It is to be determined which of 12 crystals of two elements reaches a minimum direct gap of 4.5 eV, with a tolerance of 0.2 eV. The calculations are run one candidate at a time in VASP, with evGW0@PBEsol. Prior to these calculations, the structures were relaxed with r2SCAN. The mean atomic mass is already known for each candidate and is listed below.

```
candidate,structure,mean atomic mass (u)
ZnSe,zinc blende,72
InSe,Pnnm,97
BP,zinc blende,21
SiGe,Pmma,50
SiGe,zinc blende,50
MgO,rock salt,20
ZnTe,P6_422,96
AlSe,Pnnm,53
BP,R-3m,21
BP,wurtzite,21
MgO,zinc blende,20
SiGe,P-6m2,50
```

Earlier results for crystals of two elements show that those with a higher mean atomic mass mostly have a smaller minimum direct gap. This was used to guide the choice of candidates.

The search is started with MgO (zinc blende). Its minimum direct gap is found to be 6.3 eV.

With the result above the target, SiGe (Pmma) is calculated next, as its mean atomic mass of 50 u is higher. This yields 1.1 eV.

Since the value is too low, a lower mean atomic mass is looked for. BP (zinc blende) (21 u) is chosen and gives 4.4 eV.

The search is complete at this point. The crystal sought is this one, found after three runs.